# Finding the thickness of a film with (10-10) faces that gives ZnPtSn2 (P-3m1) the wanted mean nearest-neighbour distance

We want to find the thickness of a film with (10-10) faces at which ZnPtSn2 (P-3m1) has a mean nearest-neighbour distance of 2.625 Å, give or take 0.001 Å. To find it, we run PET-OMAD-S in UPET 0.3.1. Runs exist for 3.8, 7.6, 11.4 and 15.2 Å. Those are the only settings we can pick from.

Our first setting is 7.6 Å, and it gives 2.619 Å. We're below the target, and from one run we can't see which way to go. The next run, at 15.2 Å, gives 2.628 Å.

Somewhere between 7.6 Å and 15.2 Å the target must be reached, so we try 11.4 Å next and get 2.625 Å. This is close enough to the target of 2.625 Å, and we can stop.